For FeS2 (Pnnm), the pressure is sought that yields a shortest interatomic distance of 2.201 Å, with a tolerance of 0.002 Å. Answers are obtained from PBEsol calculations carried out with the unnamed code. The available runs are restricted to settings of -2, -1, 0, 0.3, 0.7, 1.5, 3, 5, 7.5 and 10 GPa.

An initial calculation at 0 GPa yields 2.192 Å.

The current value is too low. As pressure usually brings the atoms closer together, the appropriate next setting is -1 GPa, for which the calculation returned 2.197 Å.

A straight line through the last two runs reaches the target at approximately -1.80 GPa. The nearest available setting, -2 GPa, gives 2.201 Å.

This falls within the tolerance, and the search is accordingly concluded.

A summary of all runs, arranged in the order in which they were made, is provided below.

```
pressure (GPa),shortest distance (Å)
0,2.192
-1,2.197
-2,2.201
```